We look for a crystal among 10 crystals of space group P4/mmm that contain oxygen with a density of 7.3 g/cm³, to within 0.2 g/cm³. Each run covers one candidate, with CHGNet 0.3.0 in the chgnet package. Known mean atomic masses of the candidates:

| candidate | mean atomic mass (u) |
|---|---|
| Sr3HfMn2O9 | 46.35 |
| Ca2HfGeO6 | 42.73 |
| KZr2FeO6 | 37.34 |
| AlFeBi2O6 | 59.68 |
| La2LuAlO6 | 57.58 |
| LuVPb2O6 | 73.63 |
| Ba2VFeO6 | 47.74 |
| Ca2TiNbO6 | 31.69 |
| CdCoO2 | 50.84 |
| TaPbNO2 | 86.83 |

Among crystals of space group P4/mmm that contain oxygen, a higher mean atomic mass has mostly gone with a higher density in earlier results, and the choice follows this. The first calculation, for TaPbNO2, gives 10.6 g/cm³. Since the value is too high, we pick AlFeBi2O6, whose mean atomic mass is lower at 59.68 u. The result is 8.6 g/cm³. A straight line through the last two results meets the target at a mean atomic mass of about 42.03 u, so we calculate Ca2HfGeO6, the nearest remaining at 42.73 u, and get 5.7 g/cm³. The last two results, joined by a straight line, point to a mean atomic mass near 52.08 u. Among those left, CdCoO2 at 50.84 u is closest, and it gives 7.1 g/cm³. With the target, 7.3 g/cm³, met, this is the crystal sought. The search ends after four runs.